Tuning the transverse strain of CoIr2Si6 (P-3m1) through the strain along [1-100] under uniaxial stress

The question was at which strain along [1-100] under uniaxial stress the transverse strain of CoIr2Si6 (P-3m1) reached 0.8 %, within 0.1 %. We answered it with optB86b-vdW calculations in VASP. The available settings were -2, -1, +1 and +2 %. No others could be used.

First we tried +1 %. That gave −0.4 %.

So far the result was too low. It is known that a crystal that is stretched in one direction usually shrinks across it. That pointed to −2 % as the next setting. The run gave 0.8 %.

The result was close enough to the target of 0.8 %. The search ended after two runs.